For TiN (rock salt), we search for the share of Ti replaced by Hf that brings the shear modulus to 190 GPa, accepting any result within 2 GPa. All runs use LDA in the unnamed plane-wave code. Runs are available at 0, 25, 50, 75 and 100 % and at no other settings.

Starting at 25 %, we get a result of 201 GPa. That is above the target. To learn which way to go we need a second point, and at 0 % the result is 217 GPa. The linear estimate from the last two runs is about 42 %. The nearest setting we can use is 50 %, and it gives 190 GPa. That is within the tolerance, and the search stops here, after three runs in total.

The table below lists every run described above, in the order in which it was made.

```
share replaced (%)	shear modulus (GPa)
25	201
0	217
50	190
```